Goal: a strain normal to the plane of -0.9 % for PtIrSi2 (Pmn2_1), within 0.2 %, by adjusting the biaxial strain in the (001) plane. Calculations: PET-OMat-S, UPET. The only settings available for runs are -2, -1, +1 and +2 %.

I began with +2 % and got -1.6 %.
The result so far is too low. Since a crystal that is stretched in a plane usually gets thinner across it, I moved to -1 %, which gives 0.9 %.
From a linear estimate over the last two runs, the target should be near +1.2 %. The nearest setting I can use is +1 %: -0.8 %.
This lies within the tolerance, which ends the search after three runs.